# The lattice parameter a of RbI (rock salt) as a function of pressure

The question is at which pressure the lattice parameter a of RbI (rock salt) reaches 7.290 Å, within 0.010 Å. Calculations with PBE in CP2K answer it. Calculations are available only at 0, 0.5, 1 and 1.5 GPa, so the answer must be chosen from these settings.

The first run, at 0 GPa, gives 7.492 Å. It is known that pressure usually shortens the lattice parameters. The present value is too high, so the search moves to 1 GPa and obtains 7.290 Å. The target of 7.290 Å is thereby reached within the tolerance, after two runs in total.